Here is how I searched 12 point defects in crystals that contain titanium for a maximum gap near the Fermi level of 2.1 eV, to within 0.1 eV. Each candidate was calculated separately with PBEsol in VASP. Earlier calculations give the distance to the site's neighbours for each candidate, as follows:

```
candidate   crystal structure                      defect  mean distance to neighbours (Å)
NaLaTi2O6               I-42m  Li-doped, cell of 40 atoms                             2.71
Mg2TiGeO6                  R3  Si-doped, cell of 40 atoms                             1.83
TiSiO4                     P2  Al-doped, cell of 36 atoms                             1.75
Hf2TiVO8                   Cm                     6.25% N                             1.94
BaTi2PbO6                Pmm2                     16.7% N                             2.03
SrTiO3                 I4/mcm                     4.17% N                             1.94
Ba2ZrTiO6               Fm-3m  Nb-doped, cell of 40 atoms                             1.99
BaTiO3                   Amm2                    8.33% Cl                             2.36
BaSrTiSnO6                I-4  Ni-doped, cell of 40 atoms                             1.92
TiMnO3                    R3c  Ni-doped, cell of 40 atoms                             2.07
ZrTiSi2O8                  Pm                     12.5% N                             1.71
TiSiC2                   P3m1   P-doped, cell of 48 atoms                             2.27
```

I chose with one rule in mind: for point defects in crystals that contain titanium, earlier results show the distance to the site's neighbours and the maximum gap near the Fermi level mostly move in opposite directions, so a larger distance to the site's neighbours points to a smaller maximum gap near the Fermi level.

For SrTiO3 with 4.17% N, my first calculation, I got 1.5 eV. As the last result was too low, the search moved to a smaller distance to the site's neighbours and took Al-doped TiSiO4 (1.75 Å), giving 3.8 eV. A linear estimate from the two latest results gives a distance to the site's neighbours near 1.89 Å. I picked Ni-doped BaSrTiSnO6, whose distance to the site's neighbours of 1.92 Å is closest, and found 2.0 eV. So this is the crystal I was looking for, and I stopped after three runs.